Finding the share of Ga replaced by Al that gives LiGaO2 (P4/mmm) a chosen mean nearest-neighbour distance

Our question: at what share of Ga replaced by Al does the mean nearest-neighbour distance of LiGaO2 (P4/mmm) reach 1.8585 Å, within 0.0020 Å? We answer it with PBEsol calculations in Quantum ESPRESSO. Our choice is limited to 0, 33.3, 66.7 and 100 %. Any other setting is outside what we can compute.

Run one, at 33.3 %, gives 1.8811 Å. Too high. We need a second point to see which way the value moves. At 100 % it is 1.8521 Å. The runs at 33.3 % and 100 % sit on either side of the target. A setting between them is next: 66.7 %. It gives 1.8633 Å. The search ends without a match. Settings 66.7 % and 100 % are neighbours, and the target of 1.8585 Å falls between their results. Neither result is close enough. The nearer one is 66.7 %, at 1.8633 Å. Drawing a straight line between them, we would expect the target at about 81 %.